This search looks among 14 crystals that contain fluorine for one with a volume per atom of 21.3 Å³, within 0.4 Å³. Candidates are calculated one by one with PBEsol in the unnamed code.

For each candidate, the known mean atomic mass is shown in the table.

<table>
<tr><th>candidate</th><th>mean atomic mass (u)</th></tr>
<tr><td>Zn3Sb4O6F6 (I-43m)</td><td>47.01</td></tr>
<tr><td>WF2 (rutile)</td><td>73.95</td></tr>
<tr><td>NaF (CsCl type)</td><td>20.99</td></tr>
<tr><td>KNiF3 (cubic perovskite)</td><td>30.96</td></tr>
<tr><td>SrF2 (fluorite)</td><td>41.87</td></tr>
<tr><td>AlTlF4 (P4/mmm)</td><td>51.23</td></tr>
<tr><td>CsRb2MoF6 (Fm-3m)</td><td>51.38</td></tr>
<tr><td>LiF (rock salt)</td><td>12.97</td></tr>
<tr><td>CsAuF4 (Immm)</td><td>67.65</td></tr>
<tr><td>Cs2BrF (R-3m)</td><td>91.18</td></tr>
<tr><td>ScOF (P2_1/c)</td><td>26.65</td></tr>
<tr><td>RbTlF3 (Fm-3m)</td><td>69.37</td></tr>
<tr><td>Tl2GeF6 (P-3m1)</td><td>66.15</td></tr>
<tr><td>RbMnF3 (cubic perovskite)</td><td>39.48</td></tr>
</table>

For crystals that contain fluorine, earlier results link the mean atomic mass and the volume per atom. A higher mean atomic mass mostly means a larger volume per atom. The choice of candidates follows this rule. The first candidate is Zn3Sb4O6F6. Its volume per atom comes out at 14.3 Å³. Since the value is too low, we move to a higher mean atomic mass. The candidate is RbTlF3 (69.37 u), which gives 21.1 Å³. This matches the target of 21.3 Å³. The search stops with this crystal.